We look for the strain along [100] under uniaxial stress that gives Al2GaBAs4 (Cm) a volume per atom of 20.526 Å³, within 0.010 Å³. Each run is a SevenNet-l3i5+D3(BJ) calculation in SevenNet. Runs were possible at a fixed set of settings only. These were 0, +0.8, +1.6 and +2.4 %.

A first calculation at +1.6 % gives 20.464 Å³. The search tries +2.4 % next and gets 20.533 Å³. The reason for this choice is simple. The value was too low, and stretching a crystal usually gives it more volume. That is within the tolerance, and the search ends.